Screening crystals that contain nitrogen for a target electronic permittivity

Here the question is which crystal among 9 crystals that contain nitrogen reaches an electronic permittivity of 8.23, within 0.09. We calculate the electronic permittivity candidate by candidate with r2SCAN+D3(BJ)-ATM in the unnamed code. The crystal structures used here had been relaxed beforehand with PBEsol. Earlier calculations already give the band gap for each candidate, as listed in the following table.

```
candidate	structure	band gap (eV)
Si2GeN4	Pm	4.21
Ca2VN3	C2/c	2.01
MgSiN2	Pna2_1	4.72
Sc2InN3	P2_1/m	1.64
Al2GaN3	Cmc2_1	3.97
HfNF	half-Heusler	4.40
GaN	wurtzite	2.35
AlN	wurtzite	4.82
HfSi4GeN8	Pm	3.36
```

The choice of candidates is guided by earlier results for crystals that contain nitrogen, in which a larger band gap mostly comes with a lower electronic permittivity.

Our first choice is HfNF. Its electronic permittivity is 5.61.

Because the value is below the target, we look for a smaller band gap and take Ca2VN3 (2.01 eV). Its result is 6.36.

Since we are below the target, the next candidate should have a smaller band gap. We choose Sc2InN3, whose band gap is 1.64 eV, and get 8.25.

This crystal is therefore the one we were looking for, and the search ends here.